Volume per atom of Ti4Si3Ge (P2/m) as a function of pressure

A target volume per atom of 13.91 Å³, with a tolerance of 0.10 Å³, is set for Ti4Si3Ge (P2/m). The required pressure is located by calculations with LDA in CP2K. Runs are restricted to 0, 5, 10 and 15 GPa.

At 0 GPa, a value of 14.22 Å³ is obtained in the first run.

The value obtained so far is too high. Since pressure lowers the volume per atom, 5 GPa was run next, and 13.68 Å³ was obtained.

Neither 0 GPa nor 5 GPa gives a result within the tolerance, although the target of 13.91 Å³ lies between them and no setting exists between the two. The best of them is 5 GPa, at 13.68 Å³. A straight line between their results meets 13.91 Å³ at about 2.9 GPa.